Finding the thickness of a film with (001) faces that gives Pd (fcc) a chosen mean nearest-neighbour distance

Using MEAM in LAMMPS 22 Jul 2025, I searched for the thickness of a film with (001) faces at which Pd (fcc) has a mean nearest-neighbour distance of 2.7317 Å, within 0.0020 Å. Calculations are possible at 3.9, 7.8, 11.6 and 15.5 Å only, and at no other setting.

I started at 7.8 Å, which gives 2.7210 Å. That is too low, and one run does not show which way to go, so I made a second run at 11.6 Å. It gives 2.7307 Å. The result meets the target of 2.7317 Å within the tolerance, so the search ends after two runs.